**Finding a crystal with a set effective electron mass among crystals of space group P3m1**

Out of 11 crystals of space group P3m1, we want the one with an effective electron mass of 0.459 mₑ within 0.040 mₑ. The effective electron mass comes from r2SCAN calculations in GPAW, done candidate by candidate. Before starting, it helps to have the band gap of each candidate at hand. These values come from earlier calculations:

```json
[
  {"candidate": "Ga6As5P", "band gap (eV)": 1.11},
  {"candidate": "Zn3Cd3TeS5", "band gap (eV)": 0.67},
  {"candidate": "ZnHg2S3", "band gap (eV)": 0.44},
  {"candidate": "GeC5", "band gap (eV)": 1.21},
  {"candidate": "MgZnTeSe", "band gap (eV)": 1.02},
  {"candidate": "ScAlP2", "band gap (eV)": 1.98},
  {"candidate": "ScIn2N3", "band gap (eV)": 0.99},
  {"candidate": "ScGaInN3", "band gap (eV)": 2.07},
  {"candidate": "YAlAs2", "band gap (eV)": 1.32},
  {"candidate": "CsRb2KZr2F12", "band gap (eV)": 7.55},
  {"candidate": "SiGeSn4O8", "band gap (eV)": 1.42}
]
```

For crystals of space group P3m1, earlier results show an effective electron mass that is mostly larger where the band gap is larger. We let this guide which candidate to try.

We start with Ga6As5P, which gives 0.067 mₑ. The result is below the target. We move to a larger band gap and pick ScAlP2 (1.98 eV), which gives 0.908 mₑ. Fitting a straight line to the last two results gives an estimated band gap of 1.52 eV. SiGeSn4O8, at 1.42 eV, is the best match left. It yields 1.052 mₑ. The result for SiGeSn4O8 moved away from the target, against the rule of thumb, so the band gap is not all that counts. We carry on with the search. To bring the value down we choose a smaller band gap: GeC5 has 1.21 eV and gives 0.436 mₑ. The result lies within the tolerance, so this crystal is the one we wanted.